Using PBE in VASP, we calculated the density of states near the Fermi level of one candidate at a time, looking among 10 films that contain titanium for a value of 0.512 states/eV per atom within 0.050 states/eV per atom.

The mean nearest-neighbour distance of each candidate was already known from earlier calculations and is listed below.

| candidate | crystal structure | film | mean nearest-neighbour distance (Å) |
|---|---|---|---|
| Ti2Nb3C5(001) | – | 11 Å, Ti at the surface | 2.15 |
| HfTiVN3(010) | Imm2 | 4.4 Å | 2.10 |
| TiMo3CN(100) | Imm2 | 6.4 Å | 2.06 |
| TiNiSi(100) | P4/nmm | 7.2 Å | 2.40 |
| TiTa(110) | CsCl type | 6.9 Å | 2.74 |
| Ti2CoNiSi2(100) | Pmn2_1 | 3.7 Å | 2.33 |
| TiPtGe2(010) | Pmc2_1 | 12.9 Å | 2.55 |
| Ti3Sn(0001) | P6_3/mmc | 4.8 Å | 2.76 |
| TiNb2CN2(10-10) | P-3m1 | 5.4 Å | 1.99 |
| TiPdSi2(100) | Pmn2_1 | 5.9 Å | 2.50 |

For films that contain titanium, earlier results indicated that a larger mean nearest-neighbour distance mostly went with a higher density of states near the Fermi level. We used this to choose among the candidates.

We began with TiNiSi(100) and obtained 1.069 states/eV per atom. The last value exceeded the target, so HfTiVN3(010), with its smaller mean nearest-neighbour distance of 2.10 Å, was calculated next, giving 0.469 states/eV per atom. The result was within the tolerance of the target, which identified this crystal as the one sought.